The task is set for CoAg (R-3m). At which thickness of a film with (11-20) faces does its maximum atomic spin moment come to 1.877 μB, within 0.004 μB? Calculations with PBE in VASP 6.6.1 are used to answer this. Available settings: 4.1, 5.4, 6.8 and 8.1 Å. No other settings can be run.

At 5.4 Å, a first value of 1.891 μB is obtained.

Too high a value is obtained. One run does not show the direction. A second run is therefore made at 6.8 Å, with 1.874 μB.

With this, the tolerance is met after two runs. No further runs are made.